## Reaching a target isotopically pure lattice thermal conductivity at 300 K in NaNbS2 (P6_3/mmc) by adjusting the strain along [0001] under uniaxial stress

We seek the strain along [0001] under uniaxial stress at which NaNbS2 (P6_3/mmc) has an isotopically pure lattice thermal conductivity at 300 K of 14.27 W/(m K), to within 0.04 W/(m K). The answer comes from PBEsol calculations run in Quantum ESPRESSO 7.5. No settings other than -1.5, -1, -0.5 and 0 % can be run.

The initial run is made at 0 % and gives 13.93 W/(m K). The opening run, at an outermost setting, returned a value below the target. All remaining candidates lie on one side of it. The search continues with -1 %, which gives 14.52 W/(m K). A linear estimate based on the two most recent runs gives about -0.58 %. The nearest setting available is -0.5 %, and the result there is 14.25 W/(m K). The target of 14.27 W/(m K) is thus met within the tolerance. The search ends after three runs.

The complete sequence of runs is given in the table that follows.

| strain (%) | lattice thermal conductivity at 300 K, single isotopes (W/(m K)) |
|---|---|
| 0 | 13.93 |
| -1 | 14.52 |
| -0.5 | 14.25 |